## Selection of crystals that contain vanadium with a given density

This section looks for a density of 10.2 g/cm³, to within 0.1 g/cm³, among 11 crystals that contain vanadium. The density of each candidate is computed separately with RPBE in the unnamed code. The mean atomic mass of each candidate is already known and is listed below.

```
candidate    structure  mean atomic mass (u)
NbV2BC2           P3m1                  38.3
VMnZn             Ama2                  57.1
HfV2       cubic Laves                  93.5
NbV2C3           P-3m1                  38.5
VCo2Si         Heusler                  49.2
VBC2            P6_3mc                  21.4
TaV2       cubic Laves                  94.3
NbV2B3           P-3m1                  37.9
ZrV2       cubic Laves                  64.4
V2CN              R-3m                  32.0
NbV2B2C          P-3m1                  38.1
```

Among crystals that contain vanadium, a higher mean atomic mass has mostly gone with a higher density in earlier results, and the search uses this as a guide.

1. A first calculation for NbV2B2C gives 6.0 g/cm³.
2. Being below the target, this calls for a higher mean atomic mass. TaV2, at 94.3 u, gives 10.2 g/cm³.

This crystal meets the target of 10.2 g/cm³ within the tolerance, and the search stops.